This search finds the biaxial strain in the (001) plane for which the density of ZnCdO2 (Cm) equals 6.37 g/cm³ within 0.01 g/cm³. Calculations: r2SCAN, VASP 6.6.1. Calculations exist for -4.5, -3, -1.5 and 0 % and for no other settings.

First run: -1.5 %, giving 6.28 g/cm³. Because stretching a crystal usually lowers its density, a result that is too low calls for a move toward -3 %. That run gives 6.37 g/cm³. The value is close enough. The search ends after two runs.